Among 8 crystals that contain gallium, which one has a minimum direct gap equal to 0.42 eV, to within 0.04 eV? We answer this by calculating the minimum direct gap of candidates in turn, using LDA in GPAW 26.7.0. All geometries were taken from earlier relaxations with r2SCAN+D3(BJ).

The known mean atomic masses of the candidates are these.

| candidate | mean atomic mass (u) |
|---|---|
| Ga2InSe3 (Cm) | 81.86 |
| Ga4TeSe3 (P-3m1) | 80.43 |
| GaIn3Se4 (Pm) | 91.26 |
| GaN5O14 (I-4) | 18.19 |
| GaInSe2 (P3m1) | 85.62 |
| GaB5N6 (P-62m) | 17.32 |
| Ga2SeS (R3m) | 62.62 |
| GaIn3Se2S2 (Pm) | 79.53 |

For crystals that contain gallium, earlier results indicate that the minimum direct gap is mostly smaller where the mean atomic mass is higher. We let this steer the search.

The first candidate is Ga4TeSe3, whose minimum direct gap comes out at 0.48 eV. That is too high, so we turn to a crystal with a higher mean atomic mass: Ga2InSe3, whose mean atomic mass is 81.86 u. It gives 0.42 eV. This is the crystal that meets the target of 0.42 eV, and we stop after two runs.